Which share of Cs replaced by Rb brings CsH (rock salt) to the desired lattice parameter a

The task was to determine the share of Cs replaced by Rb that brings the lattice parameter a of CsH (rock salt) to 6.16 Å within 0.01 Å. I used SevenNet-0+D3(BJ) in SevenNet 0.13.0 for this. As it stands, we can compute results at 0, 25, 50, 75 and 100 % and at no other settings.

At 25 %, the first calculation gave 6.23 Å.

Since the value was too high and the direction was not yet known, I made a second run at 50 %, obtaining 6.16 Å. With this result the target is met within the tolerance, after two runs.